To find which of 11 crystals with the cubic Laves structure has an elastic constant C11 of 269.3 GPa within 10.0 GPa, calculations with PBEsol in the unnamed code were carried out candidate by candidate.

Earlier calculations have provided the mean nearest-neighbour distance for each candidate. These values are given below.

| candidate | mean nearest-neighbour distance (Å) |
|---|---|
| ZrZn2 | 2.721 |
| ScAl2 | 2.814 |
| ScIr2 | 2.738 |
| ThMg2 | 3.163 |
| TaCo2 | 2.484 |
| NaNi2 | 2.569 |
| ThPt2 | 2.892 |
| ZrMn2 | 2.590 |
| LaRh2 | 2.834 |
| Co2W | 2.443 |
| LaAl2 | 3.014 |

Earlier results for crystals with the cubic Laves structure show that those with a larger mean nearest-neighbour distance mostly have a lower elastic constant C11. This relation was used to guide the choice of candidates.

The calculation for LaRh2, taken first, gave 198.4 GPa. A crystal with a smaller mean nearest-neighbour distance was needed after this low value, and ZrZn2, at 2.721 Å, was calculated, giving 195.6 GPa. For ZrZn2, the value departed from the target, showing that the mean nearest-neighbour distance is not all that matters. The search went on. As the value fell short of the target, ZrMn2, whose mean nearest-neighbour distance is smaller at 2.590 Å, was calculated next and gave 269.3 GPa. This crystal is thus the one that was looked for, and no further candidates were calculated.